Finding a wanted formation energy among crystals that contain tantalum

My question here is which of 12 crystals that contain tantalum reaches a formation energy of −2.298 eV/atom, with a tolerance of 0.100 eV/atom. I answered it by calculating candidates one after another with r2SCAN in the unnamed code. The table below gives the mean nearest-neighbour distance for each candidate, as obtained in earlier calculations.

| candidate | mean nearest-neighbour distance (Å) |
|---|---|
| TaCrN (P4/nmm) | 2.10 |
| NaTaO3 (Amm2) | 2.07 |
| Ta3W (P4/mmm) | 2.81 |
| TaSi2 (Fddd) | 2.53 |
| TaWN (P3m1) | 2.15 |
| LiTa2HO6 (R3) | 1.76 |
| Ta2WN3 (P-62m) | 2.05 |
| TaW2MoCN3 (P3m1) | 2.16 |
| TaSiSb (P4/nmm) | 2.70 |
| TaNbS5 (P1) | 2.39 |
| Ta2Al8NiCu (P4/mmm) | 2.63 |
| TaBiO4 (Cmmm) | 2.04 |

Earlier results for crystals that contain tantalum show that those with a larger mean nearest-neighbour distance mostly have a higher formation energy. I use this to guide the choice of the next candidate.

The first candidate is LiTa2HO6, with a formation energy of −2.509 eV/atom. The result is below the target. Moving to a larger mean nearest-neighbour distance, I took TaBiO4, at 2.04 Å, which gives −2.234 eV/atom. This crystal is the one sought, and two runs were enough to find it.